Using LDA in GPAW with local orbitals, we searched for the thickness of a film with (100) faces giving a work function of 5.69 eV for NbS2 (rutile), to within 0.01 eV. All structures had first been relaxed with PBEsol. The search was limited to the settings for which runs were possible, namely 6, 9, 12 and 15 Å.

We started at 6 Å, which gave 5.39 eV. Because the first run, at an extreme setting, already gave a value that was too low, the search could only move in one direction. 9 Å came next and gave 5.69 eV. This was within the tolerance, and the search ended after two runs.